Using MACE-MPA-0 in MACE 0.3.16, we calculate the maximum zone-centre phonon frequency without LO shift of 11 crystals of space group P3m1 that contain nitrogen one by one until a value of 575 cm⁻¹, within 20 cm⁻¹, is found. The following table gives the mean atomic mass, which is known for all candidates.

| candidate | mean atomic mass (u) |
|---|---|
| VFe2N3 | 34 |
| AlGa4BN6 | 33 |
| Y6AlGaN8 | 46 |
| AlGa4InN6 | 42 |
| Al2Mo2CN3 | 37 |
| GaInBN3 | 40 |
| HfCr2WN4 | 65 |
| MgSiN2 | 20 |
| Y2Al3BN6 | 29 |
| Ti2MnCN2 | 32 |
| Nb6WC2N5 | 60 |

The choice of the next candidate follows a tendency seen in earlier results for crystals of space group P3m1 that contain nitrogen, where a higher mean atomic mass mostly goes with a lower maximum zone-centre phonon frequency without LO shift.

The first candidate is HfCr2WN4, with a maximum zone-centre phonon frequency without LO shift of 536 cm⁻¹.

Since the result is too low, the next candidate should have a lower mean atomic mass. We choose Nb6WC2N5, with 60 u, and obtain 549 cm⁻¹.

From the last two results, a linear estimate suggests a mean atomic mass of about 50 u. We therefore calculate Y6AlGaN8, whose mean atomic mass of 46 u is the closest left, and obtain 570 cm⁻¹.

The search thus ends with this crystal, which meets the target within the tolerance.